Calculations with rev-vdW-DF2 in VASP 6.6.1 determine which share of B replaced by Ga brings the Poisson's ratio of BN (P-6m2) to 0.2710, within 0.0070. Only the settings 0, 16.7, 83.3 and 100 % are accessible to the calculations.

Run 1 is made at 16.7 %. Result: 0.2481. Too low. A second run at 100 % is needed to see which way the value moves. It gives 0.2887. The last two runs define a straight line that meets the target at about 64 %. At 83.3 %, the nearest setting available, the result is 0.2851. The search stops here without success. 0.2710 falls between the results for 16.7 % and 83.3 %, which are adjacent settings, and neither comes within the tolerance. The nearest value, 0.2851, belongs to 83.3 %. Interpolating linearly gives about 58 % for the target.